This entry searches 12 crystals that contain zirconium for a mean nearest-neighbour distance of 2.6148 Å within 0.0200 Å. Each candidate is calculated in turn with r2SCAN in the unnamed plane-wave code. The candidates and their mean atomic masses, known in advance:

```
candidate                  mean atomic mass (u)
ZrHfSiC (P4/mmm)                             77
ZrCr2 (P6_3/mmc)                             65
BaZrGa2O6 (P4/mmm)                           46
ZrHf2WN4 (Cmmm)                              86
ZrSi7C8 (Pm)                                 24
Zr4As3N (Pm-3m)                              75
ZrCo (CsCl type)                             75
ZrHfZn2O6 (P4/mmm)                           50
ZrMoGe2 (R-3m)                               83
ZrHfTiN3 (C2/c)                              60
Zr3TiN4 (P4/mmm)                             47
PbZrO3 (cubic perovskite)                    69
```

The candidates are crystals that contain zirconium. Earlier results for crystals that contain zirconium indicate that a higher mean atomic mass mostly comes with a larger mean nearest-neighbour distance, and this guides which candidate is tried.

First candidate: ZrHfTiN3, giving 2.1908 Å. This is too low, so a crystal with a higher mean atomic mass is next: ZrMoGe2, with 83 u. It gives 2.6070 Å. This matches the target of 2.6148 Å within the tolerance, so the crystal is the one looked for.